Which of 10 crystals of four elements has a maximum zone-centre phonon frequency without LO shift of 299 cm⁻¹, within 20 cm⁻¹? Candidates are calculated one by one, using SevenNet-0 in SevenNet.

Earlier calculations give the following values of mean nearest-neighbour distance for the candidates.

```
candidate   structure  mean nearest-neighbour distance (Å)
TiCoNiSi6        P3m1                                 2.33
KCaLuH6         P-6m2                                 2.27
Al5Ni3CuRu       P4mm                                 2.52
Be3HgSe2S2       P3m1                                 2.20
Zn2CdHgS4        P3m1                                 2.42
Al2Ga2SnO8       C2/m                                 1.89
CsRb3Br2F2     I4/mmm                                 3.26
NiAuPd4Sn2       Pmmm                                 2.80
NaLiSc2O4        C2/m                                 2.18
ZrHfTi2Si4         Pm                                 2.54
```

Past results for crystals of four elements suggest that a larger mean nearest-neighbour distance mostly means a lower maximum zone-centre phonon frequency without LO shift, and this is used to guide the search.

We began with NaLiSc2O4, which gives 535 cm⁻¹. The value exceeds the target. We therefore moved to Zn2CdHgS4, whose mean nearest-neighbour distance is larger at 2.42 Å, and obtained 297 cm⁻¹. This crystal meets the requirement, and no further candidates need checking.